The question was which of 14 films that contain aluminium had an electron affinity of 4.4 eV, within 0.1 eV. We calculated the electron affinity one candidate at a time, with LAK in VASP 6.6.1. The crystal structures had been relaxed with PBE before these calculations. Earlier calculations gave the band gap of each candidate. The table lists them.

| candidate | crystal structure | film | band gap (eV) |
|---|---|---|---|
| AlInAsP(11-20) | R3m | 8.2 Å | 1.84 |
| Al2Ga3N5(110) | – | 8 Å, Al at the surface | 1.97 |
| AlBN2(010) | Cm | 8.2 Å | 2.38 |
| Al2GaAs2P(010) | Imm2 | 6.0 Å | 0.96 |
| AlPO4(001) | P2_1 | 13.5 Å | 4.97 |
| ScAl2InN4(11-20) | R-3m | 6.2 Å | 0.38 |
| GaAlP2(11-20) | P3m1 | 5.8 Å | 1.66 |
| Al2AsP(11-20) | P3m1 | 7.9 Å | 2.38 |
| Al2Ga2InAs5(010) | Cm | 8.2 Å | 1.61 |
| AlSb(110) | zinc blende | 8.8 Å | 1.15 |
| Al3Ga3Bi2SbAs3(010) | Cm | 19.2 Å | 0.61 |
| AlB3N4(11-20) | P3m1 | 6.8 Å | 2.63 |
| AlB2N3(100) | Imm2 | 8.2 Å | 2.96 |
| Al2SbAs(11-20) | R3m | 6.3 Å | 0.42 |

For films that contain aluminium, earlier data linked band gap and electron affinity. A larger band gap mostly came with a smaller electron affinity. That guided which candidate we tried.

First came Al2GaAs2P(010). Its electron affinity was 4.7 eV. This was too high. We picked GaAlP2(11-20), with a larger band gap of 1.66 eV. The result was 4.4 eV. The crystal matched the target. We stopped here.